Search over biaxial strain in its plane for a target film height in IrO2 (single layer)

Using PBEsol in GPAW 26.7.0, the biaxial strain in its plane is varied until the film height of IrO2 (single layer) lies within 0.004 Å of 1.747 Å. Only the settings 0, +0.5, +1 and +2 % were available for the runs.

With the setting at 0 %, the first result is 1.779 Å. A value above the target came from the very first run, which used an extreme setting. Only the settings on the opposite side are left, and +0.5 % is tried next, giving 1.759 Å. Linear estimation from the last two runs gives about +0.80 %. At +1 %, the closest setting available, the result is 1.739 Å. None of the settings meets the tolerance. The results for +0.5 % and +1 %, which are neighbours, lie on either side of 1.747 Å. Closest is +1 % with 1.739 Å, and linear interpolation between the two places the target near +0.80 %.